Among 9 crystals that contain calcium, a crystal with an effective electron mass of 0.375 mₑ within 0.008 mₑ is sought. The effective electron mass is calculated for one candidate at a time, with PBE+D3 in SIESTA 5.4.2. Earlier calculations give the band gap of every candidate, as listed in the following table.

| candidate | structure | band gap (eV) |
|---|---|---|
| BaCaCl2F2 | R3m | 6.0 |
| CaMgGe | half-Heusler | 0.9 |
| CaCdCl4 | C2/m | 3.7 |
| CaCdC2O6 | R-3 | 3.5 |
| CaZn2P2 | P-3m1 | 0.9 |
| BaCaBr2F2 | R3m | 5.0 |
| CaSbAsO6 | P312 | 2.5 |
| SrCaSn2O6 | Fm-3m | 0.8 |
| Rb2CaMgF6 | Fm-3m | 6.8 |

The choice is guided by earlier results for crystals that contain calcium, in which a larger band gap mostly came with a larger effective electron mass.

Calculation of the first candidate, CaCdC2O6, yields 0.843 mₑ.

A smaller band gap is sought because the last value is too high. The candidate CaMgGe (0.9 eV) is taken and gives 0.379 mₑ.

The result for CaMgGe, 0.379 mₑ, meets the target.